Screening films with (010) faces for ionisation energy

Which of 13 films with (010) faces has an ionisation energy of 5.72 eV, to within 0.10 eV? The ionisation energy is obtained candidate by candidate from r2SCAN+rVV10 calculations in VASP. The crystal structures were relaxed beforehand with PBE.

Values of band gap for the candidates, obtained in earlier calculations, are collected in the table below.

<table>
<tr><th>candidate</th><th>crystal structure</th><th>film</th><th>band gap (eV)</th></tr>
<tr><td>LiPbIO(010)</td><td>C2/m</td><td>10.1 Å</td><td>3.0</td></tr>
<tr><td>Zn4SeS3(010)</td><td>Cm</td><td>7.8 Å</td><td>2.7</td></tr>
<tr><td>AlIn3P4(010)</td><td>Cm</td><td>8.3 Å</td><td>1.7</td></tr>
<tr><td>GeSnS2(010)</td><td>Cm</td><td>7.9 Å</td><td>1.2</td></tr>
<tr><td>Ga3SbP2(010)</td><td>Imm2</td><td>18.2 Å</td><td>0.7</td></tr>
<tr><td>Ge2Sb2Te5(010)</td><td>Cm</td><td>12.2 Å</td><td>0.6</td></tr>
<tr><td>Al4SbAsP2(010)</td><td>Cm</td><td>4.1 Å</td><td>2.3</td></tr>
<tr><td>SnSiO4(010)</td><td>Cmmm</td><td>9.8 Å</td><td>1.7</td></tr>
<tr><td>Ba2PdO3(010)</td><td>Immm</td><td>8.3 Å</td><td>0.5</td></tr>
<tr><td>LiInSe2(010)</td><td>Pna2_1</td><td>12.8 Å</td><td>2.2</td></tr>
<tr><td>MgSiP2(010)</td><td>Pna2_1</td><td>12.1 Å</td><td>1.9</td></tr>
<tr><td>B2AsN(010)</td><td>C2/m</td><td>5.2 Å</td><td>0.4</td></tr>
<tr><td>GeSnO4(010)</td><td>Cmmm</td><td>13.3 Å</td><td>1.2</td></tr>
</table>

Among films with (010) faces, a larger band gap has in earlier results mostly gone together with a higher ionisation energy, and the selection follows this relation.

The initial calculation, for Ga3SbP2(010), yields 4.76 eV. Since the result is too low, GeSnS2(010) is chosen next for its larger band gap (1.2 eV). Its calculation yields 5.00 eV. By a linear estimate, the target corresponds to a band gap of about 2.7 eV. Zn4SeS3(010), whose band gap of 2.7 eV is nearest among the remaining candidates, yields 6.29 eV. Following a straight line through the two most recent results leads to a band gap near 2.0 eV. The next candidate is therefore MgSiP2(010), at 1.9 eV, giving 5.88 eV. A result above the target calls for a crystal with a smaller band gap. The next candidate, AlIn3P4(010) (1.7 eV), gives 5.65 eV. With its result inside the tolerance, this crystal is the one sought, and no further candidates are examined.